A series of PBE calculations with GPAW was used to identify the biaxial strain in the (11-20) plane at which the volume per atom of Hf3TaNb2C6 (P-3m1) comes to 12.262 Å³, within 0.040 Å³. Calculations are available only at the following settings: -2.4, -1.2, 0, +1.2 and +2.4 %.

The first setting, 0 %, gives a value of 11.855 Å³. Because stretching a crystal usually gives it more volume, a value that is too low indicates on which side the target lies. The next run was therefore made at +1.2 % and yielded 12.068 Å³. From a linear estimate based on the last two runs, the target should be reached near +2.3 %. The run at +2.4 %, the nearest available setting, gives 12.284 Å³. The result is within the tolerance, so no further runs were required.